**Biaxial strain in the (001) plane needed for a chosen density in Y2Sc2InN5 (I4/mmm)**

Question: at which biaxial strain in the (001) plane does the density of Y2Sc2InN5 (I4/mmm) reach 5.599 g/cm³, within 0.008 g/cm³? We answer this with SevenNet-l3i5 calculations in SevenNet 0.13.0. Runs are only possible at -0.5, 0, +0.5 and +1 %.

We start at 0 %. The result is 5.660 g/cm³. The search stands at a value that is too high. It is known that stretching a crystal usually lowers its density. Following that, the next setting is +0.5 %. It gives 5.621 g/cm³. A linear estimate from the last two points puts the target near +0.78 %. We run +1 %, the closest setting. It gives 5.583 g/cm³. +0.5 % and +1 % are neighbours among the available settings. Their results bracket the target of 5.599 g/cm³. Neither result is close enough. The better of the two is +1 %, which gives 5.583 g/cm³. On a straight line between them, the target would sit at about +0.79 %.

The table below lists every run described above, in the order it was made.

```
strain (%),density (g/cm³)
0,5.660
0.5,5.621
1,5.583
```